### In-plane stress of In4Se3S3 (P2/m) as a function of biaxial strain in the (001) plane

This entry determines the biaxial strain in the (001) plane at which In4Se3S3 (P2/m) attains an in-plane stress of 3.2 GPa, within a tolerance of 0.4 GPa. The calculations use PBE+D3(BJ) and were run in the unnamed code. It should be understood that results can be obtained solely at -3, -1.5, +1.5 and +3 %.

Starting at -1.5 %, one obtains -1.9 GPa. The value obtained so far is too low. Since more stretching needs more tensile stress, the next run is made at +3 %, which gives 3.3 GPa. It agrees with the target of 3.2 GPa within the tolerance, which concludes the search.